Which of 9 crystals of four elements has a mean nearest-neighbour distance of 2.09 Å, within 0.03 Å? To find out, we calculate the mean nearest-neighbour distance with PBEsol in VASP, one candidate at a time. The table below gives the known mean atomic mass of each candidate.

| candidate | mean atomic mass (u) |
|---|---|
| Lu2YTiO6 (R32) | 58.27 |
| MgCd3Sn4O8 (P3m1) | 60.27 |
| Cd3Hg2SeS4 (R3m) | 94.56 |
| In2SiGeO7 (Cm) | 40.21 |
| La4MnFe3Si4 (P-4m2) | 74.20 |
| NaLi3Al4O8 (C2) | 17.48 |
| ZnCdSn2O4 (P4/mmm) | 59.90 |
| Mg2Fe3Co3C2 (P4mm) | 41.70 |
| Ta3Ru3SiGe2 (P-6) | 113.27 |

Earlier results for crystals of four elements show that those with a higher mean atomic mass mostly have a larger mean nearest-neighbour distance. We used this to guide our choice of candidates.

We start with La4MnFe3Si4. Its mean nearest-neighbour distance is 2.55 Å.

Since we are above the target, we look for a lower mean atomic mass. For In2SiGeO7 it is 40.21 u, and the result is 1.76 Å.

A linear estimate from the last two results points to a mean atomic mass of roughly 54.41 u. Among the crystals not yet calculated, Lu2YTiO6 is nearest at 58.27 u, and we obtain 2.03 Å.

Drawing a straight line through the last two results, we expect the target near a mean atomic mass of 62.28 u. The closest remaining candidate is MgCd3Sn4O8 (60.27 u), which yields 2.10 Å.

So this is the crystal that was sought, and the search ends at this point.